Find, with r2SCAN in VASP, the biaxial strain in the (0001) plane that gives Ga2SbP (R3m) a mean nearest-neighbour distance of 2.4282 Å within 0.0010 Å. Only the settings -3, -2, -1 and 0 % are available for runs.

The first run, at 0 %, gives 2.4374 Å. So far the value is too high, and stretching a crystal usually moves its atoms apart. This points to -2 %, giving 2.4189 Å. The last two runs, joined by a straight line, point to about -1.0 %. At -1 %, the closest available, the result is 2.4282 Å. This matches 2.4282 Å within the tolerance. The search ends after three runs.